Identifying crystals of space group I-4m2 that contain nitrogen with a target maximum zone-centre phonon frequency without LO shift

The aim is to identify, from 14 crystals of space group I-4m2 that contain nitrogen, a crystal whose maximum zone-centre phonon frequency without LO shift equals 651 cm⁻¹ with a tolerance of 20 cm⁻¹. Candidates are calculated one after another with PBEsol in VASP. The candidates and their known values of the mean atomic mass are given in the following table.

| candidate | mean atomic mass (u) |
|---|---|
| Al2InP2N | 40.79 |
| Ti2Mo2CN | 52.28 |
| In3As2N | 84.72 |
| Lu2ScInN4 | 70.72 |
| InB2PN2 | 32.57 |
| AlB2PN2 | 17.93 |
| GaB2PN2 | 25.06 |
| Al2GaAsN2 | 37.77 |
| AlSb2As2N | 72.39 |
| Al2GaAs2N | 47.92 |
| AlIn2As2N | 70.08 |
| AlIn2N3 | 49.77 |
| Sc2AlInN4 | 35.97 |
| Ga2InB2N5 | 34.59 |

For crystals of space group I-4m2 that contain nitrogen, earlier data suggest that the maximum zone-centre phonon frequency without LO shift is mostly lower where the mean atomic mass is higher, which is used to direct the search. The search starts with InB2PN2, yielding 863 cm⁻¹. With the value too high, a higher mean atomic mass is sought, and AlIn2N3 (49.77 u) is selected. It returns 645 cm⁻¹. After two runs, AlIn2N3 is found to give 645 cm⁻¹, within tolerance of the target.